Matching a wanted formation energy across crystals of three elements

Which of 10 crystals of three elements has a formation energy of -1.39 eV/atom within 0.10 eV/atom? Formation energy is calculated one candidate at a time with PBEsol in VASP 6.6.1. Earlier calculations give the mean nearest-neighbour distance of each candidate:

| candidate | structure | mean nearest-neighbour distance (Å) |
|---|---|---|
| LiClO3 | Pnma | 1.61 |
| CoPtSi2 | Pmn2_1 | 2.32 |
| Mg2Cu3O5 | Imm2 | 1.95 |
| TaWO4 | Pmmm | 1.99 |
| Zn6Se5S | Cm | 2.40 |
| Al4SiO8 | C2/m | 1.77 |
| Sr3P2O8 | R-3m | 1.76 |
| Pb3Se2S | P-3m1 | 3.00 |
| AgPd2Sn | Heusler | 2.77 |
| Mn2NiIr | C2/m | 2.51 |

The search is guided by earlier results for crystals of three elements: where the mean nearest-neighbour distance is larger, the formation energy is mostly higher as well.

Mn2NiIr first. Its formation energy comes out as -0.07 eV/atom. Above the target, so a smaller mean nearest-neighbour distance is tried next. Mg2Cu3O5, at 1.95 Å, gives -1.33 eV/atom. Close enough to -1.39 eV/atom, so this is the crystal sought.